We had 13 crystals that contain sulfur and wanted one with a volume per atom of 15.9 Å³, give or take 0.5 Å³. Each candidate took its own HSE06+D3 calculation in VASP 6.6.1, one after the other.

The table below gave the mean atomic mass of each candidate, known before the search started.

```
candidate           mean atomic mass (u)
P2H2C9S2Cl2 (P-1)                     18
MoS2 (P6_3/mmc)                       53
P4Se3S3 (P2_1)                        46
BiSbS4 (P1)                           76
Ga4Se3S (Pm)                          68
Zr2PtS6 (P-31m)                       63
Sn4TeS7 (P3m1)                        69
GaS (R-3m)                            51
H2C9S2N2Cl2 (P-1)                     16
Ga4Se3S (Cm)                          68
H3C4S3N (P2_1/c)                      15
In8SeS7 (R3m)                         76
Bi6Te3Se4S2 (C2/m)                   134
```

The choice was guided by earlier results for crystals that contain sulfur, where those with a higher mean atomic mass mostly also had a larger volume per atom. Our first calculation was for Zr2PtS6 and gave a volume per atom of 22.2 Å³. To bring the value down, the next pick had a lower mean atomic mass. It was P2H2C9S2Cl2, whose mean atomic mass was 18 u, and the result was 16.0 Å³. This was the crystal we wanted, so we stopped there.